### Matching a target shear modulus within crystals that contain scandium

The task is to find, among 9 crystals that contain scandium, one with a shear modulus of 128.31 GPa, to within 4.00 GPa. Each candidate needs its own PET-MAD-S 1.6+D3(BJ) calculation in UPET.

We start from known values. The next table gives the formation energy of each candidate from earlier work.

\begin{tabular}{lr}
\hline
candidate & formation energy (eV/atom) \\
\hline
Sc2InN3 (P-3m1) & -1.54 \\
Sc2GaIn3N6 (Cm) & -0.77 \\
Sc2AlN3 (P-3m1) & -2.01 \\
Y2Sc2InN5 (C2/m) & -1.73 \\
ScAg2SbS4 (P2/m) & -0.88 \\
ScB7N8 (Cm) & -1.25 \\
YSc4N5 (I4/mmm) & -2.21 \\
Sc5AlIn2N8 (P2) & -1.59 \\
Sc3Al4InN8 (R-3m) & -1.57 \\
\hline
\end{tabular}

We pick candidates with a simple rule that holds for crystals that contain scandium: a higher formation energy usually comes with a lower shear modulus.

1. The search begins with Sc3Al4InN8. The calculation yields a shear modulus of 172.11 GPa.
2. The value is too high. Next is ScAg2SbS4, whose formation energy of −0.88 eV/atom is higher, and the result is 20.14 GPa.
3. Joining the last two results by a straight line, you expect the target at a formation energy of about −1.37 eV/atom. You pick ScB7N8, at −1.25 eV/atom, and get 81.15 GPa.
4. From a linear estimate, the target sits at a formation energy of about −1.54 eV/atom. Sc2InN3, with −1.54 eV/atom, is the nearest candidate left and gives 134.96 GPa.

After four runs, the search stops. The results and the search rule put the formation energy of the wanted crystal between −1.54 eV/atom and −1.25 eV/atom. No untried candidate falls in this window, so the search returns no crystal. Of all results, Sc2InN3 comes closest, with 134.96 GPa.